### A search over crystals of space group C2 for a given band gap

Among 13 crystals of space group C2, one is sought with a band gap of 2.4 eV, within 0.1 eV. Since each band gap must be calculated with LDA in SIESTA, the candidates are taken one by one. All structures were first relaxed with PBEsol, and the calculations were then performed on them. Each candidate's mean atomic mass is available beforehand and is shown in the table.

| candidate | mean atomic mass (u) |
|---|---|
| RhRu | 102.0 |
| ZnHg2Te3 | 141.6 |
| Na2TaNbO6 | 41.6 |
| TiNbSi2Ge2 | 57.0 |
| Li2TaNbO6 | 38.4 |
| Mg3ZnGe4O12 | 31.0 |
| MgZn2CdSi2O8 | 32.3 |
| TiTaSi2Ge2 | 71.7 |
| SiGe4Sn | 72.9 |
| TiWSi2Ge2 | 72.2 |
| NbW2CN2 | 83.4 |
| TiVSi2Ge2 | 50.0 |
| AlGaP2Se8 | 65.9 |

For crystals of space group C2, earlier results indicate that a higher mean atomic mass mostly goes with a smaller band gap, and the choice of candidates is guided by this.

Starting with RhRu, the band gap is found to be 0.0 eV.

The value is below the target, which points to a lower mean atomic mass. Accordingly, TiVSi2Ge2 (mean atomic mass 50.0 u) is calculated and gives 0.0 eV.

This is too low, so a crystal with a lower mean atomic mass is chosen next: Mg3ZnGe4O12, with a mean atomic mass of 31.0 u. It gives 2.3 eV.

Since this is within the tolerance, this crystal is the one that was looked for.